For GaIn2Se3 (single layer), the minimum direct gap depends on the strain along a shortest lattice vector under uniaxial stress. Runs with PBEsol in VASP are used to find where it equals 1.82 eV, within 0.01 eV. Runs are possible at -1, -0.5, 0, +0.5 and +1 % and at no other setting.

Starting at 0 %, we obtain 1.76 eV.

The result lies below the target. A single run cannot reveal the trend, so the next run is at −1 %. The value there is 1.82 eV. This meets the target of 1.82 eV within the tolerance. The search stops after two runs.